Here we search among 14 crystals of space group P1 for a band gap of 2.9 eV. A result within 0.1 eV counts as a match. We calculate the candidates one after another with PBEsol in Quantum ESPRESSO 7.5. To guide the search, we can use the mean atomic mass, which is known for all candidates. Here it is:

| candidate | mean atomic mass (u) |
|---|---|
| Ru3OsGeSn3 | 115.27 |
| SiCO4 | 17.35 |
| Pd4Te3SeS4 | 84.64 |
| Mg4Si2GeSnO12 | 26.84 |
| Al2GaAs2P | 50.75 |
| ScAl6Ga4InN12 | 32.03 |
| Ge2Sb2Te5 | 114.09 |
| Al3GaIn4As4P4 | 64.60 |
| Hg4TeSeS2 | 134.13 |
| Ga2In4Sb3AsP2 | 91.74 |
| Zr3HfO8 | 48.35 |
| Hf3Si2Ge2SnO16 | 46.32 |
| Al5Ga3C2O8 | 27.56 |
| Al3GaIn8P12 | 60.04 |

When we choose among the candidates, a pattern from earlier results helps. In crystals of space group P1, those with a higher mean atomic mass mostly have a smaller band gap.

We begin the search with Al3GaIn4As4P4. The result is 0.9 eV. Since the value is too low, a crystal with a lower mean atomic mass is chosen next. This is Mg4Si2GeSnO12, with 26.84 u, and it gives 2.9 eV. Because this result is within the tolerance, this crystal is the one we were looking for.